### Tuning the band gap of RbBr (rock salt) by pressure

The question here is at which pressure the band gap of RbBr (rock salt) comes within 0.010 eV of 4.432 eV. I answered it with AM05 calculations in Elk. Before the calculations, the crystal structures had been relaxed with r2SCAN. The answer has to come from runs at 0, 0.5, 1 and 2 GPa, as I cannot run at any other setting.

A first calculation at 0 GPa gives 4.357 eV. The first run was at an extreme setting and gave a value that was too low. Only settings on one side of it remain, so I continued with 1 GPa, which gives 4.499 eV.

The linear estimate from the last two runs is about 0.53 GPa. I used 0.5 GPa, the nearest setting available, and it gives 4.431 eV. This is within the tolerance, so I ended the search here.